Search among crystals of four elements for a given band gap

Task: find which of 13 crystals of four elements has a band gap of 1.668 eV, within 0.100 eV. The band gap is calculated for one candidate at a time with WC in GPAW. The mean nearest-neighbour distance of every candidate is known from earlier calculations and is listed below.

```
candidate,mean nearest-neighbour distance (Å)
AlGaB2P4 (P-42m),2.111
AlGa3AsP3 (Cm),2.382
Al4Sb2AsP (I-4),2.467
NaSeCN (R3m),1.694
Al2TeSeS (Cc),2.373
TiAlCoMo (Pmmm),2.572
ScGa2InO6 (P-6m2),1.995
BaSrTe2O6 (Pm),2.033
GaInAsP (P3m1),2.478
Ti2GePbO6 (P4mm),1.941
AlGaSbP (P3m1),2.452
GaIn2Sb2P (Imm2),2.627
AlGaPN (I2_12_12_1),2.054
```

Among crystals of four elements, earlier results show that a larger mean nearest-neighbour distance mostly goes with a smaller band gap. This guides the choice of candidates.

GaInAsP comes first and gives 0.000 eV. Since the value is too low, the next candidate is BaSrTe2O6, whose mean nearest-neighbour distance is smaller (2.033 Å). Result: 2.251 eV. A straight line through the last two results puts the target at a mean nearest-neighbour distance of about 2.148 Å. Of the remaining candidates, AlGaB2P4 comes nearest (2.111 Å) and gives 0.581 eV. The last two results give a linear estimate of about 2.060 Å for the mean nearest-neighbour distance, so AlGaPN, at 2.054 Å, is next. It gives 1.710 eV. The crystal therefore meets the target 1.668 eV, which completes the search.